The ionisation energy is to be 4.48 eV, within 0.02 eV, for one of 11 films that contain lead. Candidates are calculated singly with LAK, using VASP 6.6.1. All structures were first relaxed using PBEsol. The candidates and their band gaps, as found in earlier calculations, are given in the table.

```
candidate        crystal structure                     film  band gap (eV)
Pb2SeS(110)                   P4mm                   18.4 Å            1.4
MgPbO2(100)                 P4/nmm                    6.0 Å            1.9
PbSe(110)                        –   9 Å, Pb at the surface            1.5
CdPbTeSe(11-20)               P3m1                    6.9 Å            1.9
Pb3Te2Se(110)               I4/mmm                   12.7 Å            1.4
SnPb4Se5(010)                 R-3m                    4.3 Å            1.6
PbS(001)                 rock salt                   14.7 Å            1.3
PbSnS2(10-10)                 R-3m                    8.3 Å            0.8
Sr3Pb2S5(001)                    –  15 Å, Pb at the surface            1.8
Pb3SeS2(11-20)               P-3m1                    4.2 Å            2.0
Pb2TeSe(11-20)                R-3m                    4.4 Å            1.5
```

In earlier results for films that contain lead, the band gap and ionisation energy mostly rise together, a larger band gap going with a higher ionisation energy. This shapes the choice. Starting with Sr3Pb2S5(001), the calculated ionisation energy is 4.77 eV. Too high. We therefore take PbS(001), whose band gap is smaller (1.3 eV), and obtain 4.43 eV. Too low, so Pb2SeS(110) is tried next, with its larger band gap of 1.4 eV. Result: 4.49 eV. This crystal therefore meets the requirement, which ends the search.